There are 10 crystals of space group Amm2 to choose from, and the one wanted has a minimum direct gap of 2.359 eV, to within 0.060 eV. Its minimum direct gap is found by calculations with rev-vdW-DF2 in Quantum ESPRESSO 7.5, done for one candidate after another. Each candidate's mean atomic mass is known in advance and appears in the table below.

| candidate | mean atomic mass (u) |
|---|---|
| SnPbSe2 | 121.0 |
| CrMoO6 | 30.5 |
| GaBAsN | 42.4 |
| MoSiH4N2 | 19.5 |
| HgSbI2N | 118.0 |
| HgPI2N | 99.9 |
| MgPbSeS | 85.6 |
| Al3B5N8 | 15.4 |
| HgAsI2N | 108.7 |
| In2BrCl | 86.2 |

Among crystals of space group Amm2, the minimum direct gap has mostly been found to decrease as the mean atomic mass becomes higher in earlier results, so this helped decide which candidate to try next.

The first calculation is for SnPbSe2 and gives 0.531 eV. This is too low, so the next candidate has a lower mean atomic mass: Al3B5N8, with 15.4 u. It gives 2.521 eV. A linear estimate points to a mean atomic mass of about 24.0 u. Among the remaining crystals, MoSiH4N2 is closest (19.5 u). For it, 1.718 eV is found. At this point the search has to end. The results so far, read together with the rule we followed, point to a mean atomic mass somewhere between 15.4 u and 19.5 u, but there is no candidate left to try in that interval. Of the three runs, the one for Al3B5N8 came nearest, giving 2.521 eV.